Of 12 crystals that contain sulfur, we looked for one with a minimum direct gap of 3.63 eV to within 0.10 eV, calculating the minimum direct gap with r2SCAN0 in VASP 6.6.1 for one candidate at a time. The table gives the mean atomic mass of each candidate, known in advance.

| candidate | structure | mean atomic mass (u) |
|---|---|---|
| Cu2S | Pn-3m | 53.05 |
| KScS2 | R-3m | 37.04 |
| ScRhS | half-Heusler | 59.98 |
| NaScS2 | R-3m | 33.02 |
| PbS | rock salt | 119.63 |
| AgGaS2 | P-4m2 | 60.43 |
| ZnCu2GeSe2S2 | Fmm2 | 60.90 |
| HfBeAg2S4 | I-42m | 66.44 |
| ScInS2 | R-3m | 55.97 |
| ZnAg2GeSe2S2 | Fmm2 | 71.98 |
| InCdAsS | R3m | 83.55 |
| InCdSbS | R3m | 95.26 |

We relied on a trend seen earlier for crystals that contain sulfur, where those with a higher mean atomic mass mostly had a smaller minimum direct gap. We started with ScInS2, which gave 3.00 eV. Since the result was too low, we chose Cu2S, with a lower mean atomic mass of 53.05 u. It gave 3.60 eV. That matched the target of 3.63 eV, so the search stopped after two runs.